The aim is to find the biaxial strain in the (110) plane at which PbO (P4/nmm) has a minimum direct gap of 1.998 eV, to within 0.003 eV. Calculations were performed with rVV10 using the unnamed plane-wave code. The search is restricted to the computed settings, namely -1.5, 0, +1.5 and +3 %.

The run at 0 %, the first of the series, gives 1.988 eV. The value is too low, and a single point does not indicate the direction of change. A second run at +3 % gives 2.005 eV. A straight line through the last two runs reaches the target at about +1.8 %. The nearest available setting is +1.5 %, which gives 1.996 eV. The search therefore ends, having required three runs in total.